Finding the share of O replaced by P that gives SrSnO3 (Imma) a target lattice parameter b

The aim of this search is to find the share of O replaced by P at which the lattice parameter b of SrSnO3 (Imma) reaches 8.04 Å, within 0.01 Å. Each run is a PBEsol calculation in the unnamed code. Calculations are possible at 0, 2.78, 4.17 and 16.67 %. Settings in between these values are not covered.

Starting at 16.67 %, the calculation returns 8.14 Å. Because the first run was made at an extreme setting and came out too high, every remaining choice lies on one side of it. The workflow therefore moves to 2.78 %, and this run returns 8.06 Å. The direction was right, and the next run goes further along it, to 0 %. The result there is 8.04 Å. With this result inside the tolerance, the workflow stops, having used three runs in total.